One of 11 crystals that contain lead is wanted whose formation energy is -2.0092 eV/atom within 0.1000 eV/atom. The formation energy comes from PBEsol runs in Quantum ESPRESSO, one crystal per run. The mean nearest-neighbour distance of each candidate is known from earlier calculations:

```
candidate,mean nearest-neighbour distance (Å)
BaZr2PbO6 (Pmm2),2.18
CsPbI2Br (Pmmm),3.28
YPb3 (Cu3Au type),3.40
KCaNbPbO6 (F-43m),2.16
Sr2ZrPbO6 (Fm-3m),2.24
MgPb (Pmma),3.20
Si7Ge2Pb (R3m),2.39
Pb6O (P-31c),2.53
NbSnPb2O6 (P4/mmm),2.18
Pb7Se3S4 (R-3m),2.98
ZnPb3Se4 (P3m1),2.70
```

The mean nearest-neighbour distance serves as a guide here, since earlier results for crystals that contain lead show that a larger mean nearest-neighbour distance mostly comes with a higher formation energy.

The calculation for ZnPb3Se4, the first candidate, yields -0.3703 eV/atom.

Above the target. Next is KCaNbPbO6, whose mean nearest-neighbour distance is smaller at 2.16 Å, with a result of -2.0747 eV/atom.

This crystal is the one sought, and the search ends here.